Tuning the mean nearest-neighbour distance of Sc5In2N7 (I4/mmm) by biaxial strain in the (001) plane

We search for the biaxial strain in the (001) plane that brings the mean nearest-neighbour distance of Sc5In2N7 (I4/mmm) to 2.2526 Å. The tolerance is 0.0008 Å. All runs use PET-OMat-S in UPET 0.3.1. Runs are possible only at -2.25, -1.5, -0.75 and 0 %.

At -0.75 %, the first run yields 2.2504 Å. The value so far is too low. We know that stretching a crystal usually moves its atoms apart. This points to 0 % as the next setting. It gives 2.2525 Å. This result meets the target. The search stops after two runs.